This memo records a search for the biaxial strain in the (0001) plane at which WTeO6 (R-3) reaches a volume per atom of 13.36 Å³, give or take 0.03 Å³. All runs use PBE in VASP. I can run the calculation at 0, +1, +2 and +3 % and at no other setting.

Starting point: 0 %, with a result of 12.78 Å³.

The value so far is too low. Since stretching a crystal usually gives it more volume, I moved to +1 %, which gave 12.98 Å³.

The straight line through the last two results meets the target at about +2.9 %. At +3 %, the closest setting, the result is 13.38 Å³.

That meets the target within tolerance. I ended the search after three runs.

The table below lists every run described above, in the order I made them.

<table>
<tr><th>strain (%)</th><th>volume per atom (Å³)</th></tr>
<tr><td>0</td><td>12.78</td></tr>
<tr><td>1</td><td>12.98</td></tr>
<tr><td>3</td><td>13.38</td></tr>
</table>